Calculations with rVV10 in the unnamed code are used to find the biaxial strain in the (0001) plane that gives CdSiTe2Se (R3m) a mean nearest-neighbour distance of 2.787 Å, with a tolerance of 0.002 Å. Runs are available at -3.6, -2.4, -1.2 and 0 % and at no intermediate or further settings.

A first run at -1.2 % results in 2.808 Å.
Because stretching a crystal usually moves its atoms apart, a value that is too high indicates which side to search. The next setting was -2.4 %, and the result was 2.798 Å.
Drawing a straight line through the last two points puts the target near -3.7 %. The run at -3.6 %, the nearest available setting, gives 2.788 Å.
This is within the tolerance, so the search ends after three runs.